**Finding the strain along [001] under uniaxial stress that gives SrTe (rock salt) a chosen transverse strain**

At which strain along [001] under uniaxial stress does the transverse strain of SrTe (rock salt) reach 0.173 %, within 0.030 %? Calculations with PBE in VASP 6.6.1 answer this. Runs can be made at -2.4, -1.2, +1.2 and +2.4 % only.

The first run is made at +2.4 %. The result is −0.298 %.

So far the value was too low. The search moved to −1.2 % because a crystal that is stretched in one direction usually shrinks across it. This run gave 0.155 %. This is within the tolerance, and the search ended.